# Density of InPt3 (Cu3Au type) as a function of biaxial strain in the (111) plane

At which biaxial strain in the (111) plane does the density of InPt3 (Cu3Au type) reach 18.26 g/cm³, within 0.03 g/cm³? We answer this with calculations using PBEsol in VASP. The available settings are -1.6, -0.8, 0, +0.8 and +1.6 %. Values between them cannot be run.

The first setting tried is +1.6 %, which gives 17.96 g/cm³. The next run uses +0.8 % and gives 18.11 g/cm³. This choice follows from two facts: the value so far is too low, and stretching a crystal usually lowers its density. The linear estimate from the last two runs is about 0.00 %. At 0 %, the nearest available setting, the result is 18.26 g/cm³. This is within the tolerance, so the search ends.